**Pressure as a means of fixing the volume per atom of Mn2BiCl (P-6m2)**

This experiment determines, with PBE in the unnamed code, the pressure at which Mn2BiCl (P-6m2) has a volume per atom within 0.30 Å³ of 22.96 Å³. The protocol allows calculations at 0, 1.5, 3 and 6 GPa and at no intermediate or further settings.

At 3 GPa the first result is 21.92 Å³. The current result is too low. It is known that pressure lowers the volume per atom, so the search moves to 1.5 GPa, where the value is 22.79 Å³. The value is within the tolerance, which ends the search after two runs.